The question is which of 14 crystals that contain gallium reaches a band gap of 1.6 eV, with a tolerance of 0.1 eV. Candidates are calculated individually with WC in FLEUR MaX-R8.1. Before the present calculations, each structure was relaxed with PBEsol.

Known values of mean atomic mass for all candidates are listed here.

| candidate | mean atomic mass (u) |
|---|---|
| AlGaCu2O4 (P-3m1) | 35.97 |
| Ga3AlAs4 (Pmm2) | 66.98 |
| Sc2Al3GaN6 (C2/m) | 27.05 |
| Sc2GaN3 (Immm) | 33.61 |
| Sc6GaInN8 (C2/m) | 35.40 |
| YGaN2 (P-6m2) | 46.66 |
| LiGa (Fd-3m) | 38.33 |
| GaNi (CsCl type) | 64.21 |
| AlGa2Ag3O6 (C2/m) | 48.84 |
| GaAlSb2 (R3m) | 85.06 |
| Y2GaAg (P4/mmm) | 88.85 |
| GaFe3 (P6_3/mmc) | 59.31 |
| YAl2GaN4 (P3m1) | 33.58 |
| MnGaNiRh (Pmmm) | 71.57 |

The candidates are crystals that contain gallium. For such crystals that contain gallium, earlier results link a higher mean atomic mass with a smaller band gap in most cases. The choice relies on this link. Starting with Y2GaAg, the result is 0.0 eV. To bring the value up, LiGa is calculated next, with a lower mean atomic mass of 38.33 u. It yields 0.0 eV. The value falls short of the target, so the search moves to a lower mean atomic mass. Sc2Al3GaN6, at 27.05 u, gives 1.7 eV. The result matches the target of 1.6 eV within the tolerance, so this crystal is the one sought.